For GeO2 (rutile), the task is to tune the strain along [001] under uniaxial stress until the band gap is 2.89 eV, within 0.02 eV. Each setting is calculated with rSCAN in VASP. We can run the calculation at -3.6, -2.4, -1.2 and 0 %, but not at settings between these values.

The first run, at 0 %, gives 2.46 eV. The first run already used the setting at the end of the range, and its value came out too low. Only settings on one side remain, so the next run used −2.4 %, which gave 2.74 eV. The last two runs define a straight line that crosses the target at about −3.7 %. At −3.6 %, the closest setting we can use, the result is 2.88 eV. That result falls inside the tolerance, and the search ends after three runs.